### A target formation energy among crystals that contain titanium

We ask which of 10 crystals that contain titanium has a formation energy of -1.59 eV/atom, within 0.08 eV/atom. We compute the formation energy for one candidate at a time with PBE in SIESTA.

The table gives the mean nearest-neighbour distance of the candidates, taken from earlier calculations.

| candidate | structure | mean nearest-neighbour distance (Å) |
|---|---|---|
| Ti5Ni2PdSi8 | Pm | 2.45 |
| TiSnPb2O6 | I4/m | 2.13 |
| ZrTiO4 | Pmma | 2.00 |
| Ti3Hg | Pm-3n | 2.67 |
| ZrTi5N6 | C2/m | 2.12 |
| Hf5TiC2N4 | P-3m1 | 2.26 |
| Ti2ZnSn | Pmmm | 2.81 |
| Ti3Ru2 | I4/mmm | 2.66 |
| Ti3CoSi4 | Pm | 2.46 |
| TiInO3 | cubic perovskite | 2.12 |

Previous results on crystals that contain titanium indicate that the formation energy is mostly higher where the mean nearest-neighbour distance is larger. The search relies on this trend.

Our first candidate, ZrTi5N6, yields -1.92 eV/atom. This falls short of the target. The next candidate has a larger mean nearest-neighbour distance. We choose Hf5TiC2N4, with 2.26 Å, which yields -1.61 eV/atom. This lies within the tolerance, so this crystal is the one looked for.